We search 12 silicon-doped crystals for a substitution energy of 1.57 eV, within 0.10 eV, calculating one candidate after another with HSE06 in the unnamed code.

We already have the change in volume per atom for all candidates from earlier calculations. Here they are.

```json
[
  {"candidate": "CuIrGeS4", "crystal structure": "Imma", "defect": "Si-doped, cell of 28 atoms", "change in volume (%)": -1.143},
  {"candidate": "Zr5Ge3", "crystal structure": "P6_3/mcm", "defect": "Si-doped, cell of 32 atoms", "change in volume (%)": -0.253},
  {"candidate": "TaC", "crystal structure": "rock salt", "defect": "Si-doped, cell of 54 atoms", "change in volume (%)": 1.843},
  {"candidate": "Y2CN2O2", "crystal structure": "P6_3/mmc", "defect": "Si-doped, cell of 42 atoms", "change in volume (%)": 1.806},
  {"candidate": "In3AgP2Te2", "crystal structure": "P-4m2", "defect": "Si-doped, cell of 32 atoms", "change in volume (%)": 0.219},
  {"candidate": "Rh", "crystal structure": "fcc", "defect": "Si-doped, cell of 27 atoms", "change in volume (%)": -0.333},
  {"candidate": "AlAs", "crystal structure": "NiAs type", "defect": "Si-doped, cell of 36 atoms", "change in volume (%)": -0.234},
  {"candidate": "AlCo", "crystal structure": "CsCl type", "defect": "Si-doped, cell of 32 atoms", "change in volume (%)": -0.676},
  {"candidate": "ZnSnAs2", "crystal structure": "I-42d", "defect": "Si-doped, cell of 32 atoms", "change in volume (%)": -1.975},
  {"candidate": "BaIrGe", "crystal structure": "P4/nmm", "defect": "Si-doped, cell of 48 atoms", "change in volume (%)": -0.214},
  {"candidate": "Nb2GaC", "crystal structure": "P6_3/mmc", "defect": "Si-doped, cell of 32 atoms", "change in volume (%)": -0.596},
  {"candidate": "Sc4GaPt3", "crystal structure": "R-3m", "defect": "Si-doped, cell of 32 atoms", "change in volume (%)": -0.343}
]
```

In earlier results for silicon-doped crystals, the substitution energy was mostly higher where the change in volume per atom was larger. This tells us which candidate to try next.

For Si-doped Y2CN2O2, the first candidate, the substitution energy is 2.07 eV. Above the target, so a smaller change in volume per atom is next: Si-doped In3AgP2Te2 with 0.219 %. Result: 1.59 eV. That is close enough to 1.57 eV. This crystal is the answer, and the search took two runs.